**Finding a crystal with a target Debye temperature among crystals of space group C2/m**

We search 13 crystals of space group C2/m for a Debye temperature of 266 K, within 20 K, and calculate the Debye temperature for one candidate at a time with PET-MAD-S 1.6 in UPET. The table below lists the mean nearest-neighbour distance for each candidate, taken from earlier calculations.

| candidate | mean nearest-neighbour distance (Å) |
|---|---|
| Zr6CN5 | 2.2910 |
| Hf2Ta3C5 | 2.2424 |
| Nb2Mo3 | 2.7557 |
| Ta3Nb2C5 | 2.2186 |
| Cu3SbTe4 | 2.6888 |
| Ge6TeSe5 | 2.6461 |
| Sn8Se5S3 | 2.9518 |
| TiAl6W | 2.6794 |
| Cs2LaYZn2Te6 | 2.9462 |
| K2BiSbTe4 | 3.2321 |
| Ca3ZrHf2N6 | 2.2936 |
| Ti2WMoC4 | 2.1597 |
| Sc2AlIn3N6 | 2.1746 |

For crystals of space group C2/m, earlier results link a larger mean nearest-neighbour distance to a lower Debye temperature in most cases, and this guides the choice.

1. The first candidate is Ta3Nb2C5, and its Debye temperature is 486 K.
2. This is above the target, so we pick a crystal with a larger mean nearest-neighbour distance next: Ge6TeSe5, with a mean nearest-neighbour distance of 2.6461 Å. It gives 270 K.

The result falls within the tolerance, so this is the crystal the search is after.